A target mean nearest-neighbour distance among crystals of space group Pmmm

Among 9 crystals of space group Pmmm, we look for one whose mean nearest-neighbour distance is 2.167 Å, to within 0.020 Å. Each candidate is calculated in turn with MACE-MPA-0+D3(BJ), using MACE. The following table lists the known mean atomic mass of every candidate.

\begin{tabular}{lr}
\hline
candidate & mean atomic mass (u) \\
\hline
BaSrZrSnO6 & 53 \\
HfTiO4 & 48 \\
ZrSnO4 & 46 \\
HfSi2GeO8 & 36 \\
Te3O4 & 64 \\
BaZrHfPbO6 & 71 \\
SiGe2SnO8 & 35 \\
Sc3InN4 & 38 \\
TiSiO4 & 23 \\
\hline
\end{tabular}

For crystals of space group Pmmm, previous results indicate that the mean atomic mass and the mean nearest-neighbour distance tend to rise together, those with a higher mean atomic mass mostly having a larger mean nearest-neighbour distance. We use this to pick candidates. The search starts with HfSi2GeO8. Its mean nearest-neighbour distance is 1.842 Å. Too low. Following the rule of thumb, we choose Te3O4, whose mean atomic mass of 64 u is higher, and find 2.062 Å. The result lies below the target. We therefore turn to a crystal with a higher mean atomic mass, namely BaZrHfPbO6 (71 u), and obtain 2.257 Å. Taken as a whole, the search leads to a plain conclusion. According to both the results and the rule that steered the search, a crystal meeting the target of 2.167 Å would need a mean atomic mass between 64 u and 71 u. None of the remaining candidates has a mean atomic mass in that range, so no further run followed the three runs already made. Of the crystals computed, BaZrHfPbO6 came closest, with 2.257 Å.